Screening crystals that contain ruthenium for a target density of states near the Fermi level

This search aimed to find, among 16 crystals that contain ruthenium, one whose density of states near the Fermi level came within 0.050 states/eV per atom of 0.840 states/eV per atom. Each candidate was calculated in turn with optB88-vdW using VASP 6.6.1. The crystal structures had been relaxed with PBE before these calculations were made. The mean atomic mass of each candidate was already known and is listed in the following table.

| candidate | structure | mean atomic mass (u) |
|---|---|---|
| IrRu | WC type | 147 |
| NaLaRu2O6 | P4/mmm | 46 |
| ZrRu3B2 | P6/mmm | 69 |
| CoNi2Ru | F-43m | 69 |
| Ta2Ru2CN3 | P3m1 | 77 |
| LiLaRu2O6 | P4/mmm | 44 |
| Sc2RuBiO6 | R3 | 50 |
| TiTaCuRu | F-43m | 98 |
| CoNiRuSi6 | P3m1 | 43 |
| KLaRu2O6 | P4/mmm | 48 |
| ZrRu2N3 | I4/mmm | 56 |
| IrRu | P4/mmm | 147 |
| IrRu | CsCl type | 147 |
| NaLaRu2O6 | I-42m | 46 |
| Sr2TiRuO6 | P4/mmm | 42 |
| IrRu | R-3m | 147 |

In selecting candidates, I relied on the trend found earlier for crystals that contain ruthenium: those with a higher mean atomic mass mostly showed a higher density of states near the Fermi level.

1. First, IrRu (CsCl type) was calculated, with a result of 1.971 states/eV per atom.
2. To bring the value down, the search moved to a lower mean atomic mass: Sr2TiRuO6, with 42 u, gave 0.361 states/eV per atom.
3. Since the result was too low, the next candidate was chosen with a higher mean atomic mass. This was TiTaCuRu (98 u), which gave 0.816 states/eV per atom.

This crystal therefore matched the target of 0.840 states/eV per atom, and the search was complete after three runs.